The aim is to find the biaxial strain in the (110) plane at which Fe (bcc) has a maximum lasting d-shell moment of 1.71 μB, to within 0.01 μB. Calculations use PBEsol+DMFT in w2dynamics 1.1.5 on the bands of Quantum ESPRESSO 7.5. Structures used here come from earlier relaxations with PBEsol. The calculations assume a paramagnet at 600 K. Only the settings 0, +1, +2 and +3 % can be computed, and the search is restricted to them.

We start at 0 % and obtain 1.63 μB.

Run one was made at the edge of the available settings. Its value was too low, which leaves settings on one side only. Setting +2 % comes next and gives 1.71 μB. The result is close enough to 1.71 μB, and no further runs are needed.